Finding the biaxial strain in the (100) plane that gives FeCoB2 (P2_1/m) the wanted mean nearest-neighbour distance

At which biaxial strain in the (100) plane does the mean nearest-neighbour distance of FeCoB2 (P2_1/m) come to 1.9416 Å, within 0.0020 Å? Calculations with PET-OMat-S in UPET 0.3.1 answer this. Only the settings -3, -2, -1 and 0 % can be used for the calculations.

At 0 %, the first calculation gives 1.9611 Å. The value so far is too high. Since stretching a crystal usually moves its atoms apart, the next run moves to -2 %, which gives 1.9411 Å. With 1.9411 Å at -2 %, the target of 1.9416 Å is met after two runs.